Tuning the volume per atom of InBPN (P3m1) by biaxial strain in the (0001) plane

The target is a volume per atom of 13.723 Å³ for InBPN (P3m1), within 0.040 Å³. We calculate with PBE+D3 in CP2K 2026.2 to locate the biaxial strain in the (0001) plane that gives it. Runs are available at -2.4, -1.6, -0.8 and 0 % and at no other setting.

A first calculation at 0 % gives 13.984 Å³. With the value too high, the study turns to the side that the physics favours, because stretching a crystal usually gives it more volume. It runs -0.8 % and obtains 13.796 Å³. Since the last step goes the right way but stops short, we move on to -1.6 % and get 13.606 Å³. No available setting meets the tolerance. The neighbouring settings -1.6 % and -0.8 % bracket the target of 13.723 Å³, yet both miss it. Of the two, -0.8 % comes closest at 13.796 Å³. Linear interpolation places the target at about -1.11 %.

The table that follows summarizes the runs above, ordered as we make them.

| strain (%) | volume per atom (Å³) |
|---|---|
| 0 | 13.984 |
| -0.8 | 13.796 |
| -1.6 | 13.606 |